We are looking for a crystal with a minimum direct gap of 2.905 eV, give or take 0.030 eV, among 8 crystals of space group Pmc2_1 that contain oxygen. Each candidate is calculated in turn with PBE, using CP2K. From earlier work, the formation energy of each candidate is as follows.

<table>
<tr><th>candidate</th><th>formation energy (eV/atom)</th></tr>
<tr><td>VGaO4</td><td>-1.937</td></tr>
<tr><td>ScNbO4</td><td>-3.017</td></tr>
<tr><td>YNbO4</td><td>-3.006</td></tr>
<tr><td>TaGaO4</td><td>-2.366</td></tr>
<tr><td>LuNbO4</td><td>-3.002</td></tr>
<tr><td>TiSiO4</td><td>-2.845</td></tr>
<tr><td>NbGaO4</td><td>-2.192</td></tr>
<tr><td>GaPO4</td><td>-1.620</td></tr>
</table>

For crystals of space group Pmc2_1 that contain oxygen, earlier data show a smaller minimum direct gap mostly accompanying a higher formation energy. That trend informs which candidate comes next.

First up is TiSiO4, which gives 3.566 eV.

Since that is too high, TaGaO4 is run next for its higher formation energy (-2.366 eV/atom). It gives 2.913 eV.

This crystal is the one sought, and the search ends.